Calculations with SIESTA 5.4.2 at the PBEsol level are employed to determine the biaxial strain in the (001) plane at which the minimum direct gap of ZrHfSi2O8 (I-4m2) equals 5.00 eV within 0.03 eV. Only the settings 0, +1.5, +3 and +4.5 % are accessible to the calculations, which restricts the comparison to these points.

The opening run is made at +3 % and returns 4.62 eV. The first value undershoots, and to learn which way to proceed a run at 0 % is added, which gives 5.01 eV. This value is within the tolerance of the target, so no further runs were needed, and the search was complete after two runs.